### Data for Zr5CN4 (C2/m): mean nearest-neighbour distance against thickness of a film with (100) faces

Calculations with PET-OMAD-S in UPET were used to determine the thickness of a film with (100) faces at which the mean nearest-neighbour distance of Zr5CN4 (C2/m) reaches 2.1646 Å, within 0.0060 Å. No settings other than 4.7, 9.3, 14 and 18.7 Å were considered in the calculations.

The search is started at 14 Å, where 2.1991 Å is obtained. As the value is too high and a single run gives no direction, a further run at 18.7 Å is required. It gives 2.2163 Å. The last step moved away from the target. A run at 9.3 Å, on the other side, gives 2.1638 Å. The search ends at 9.3 Å, where 2.1638 Å meets the target. Three runs were needed.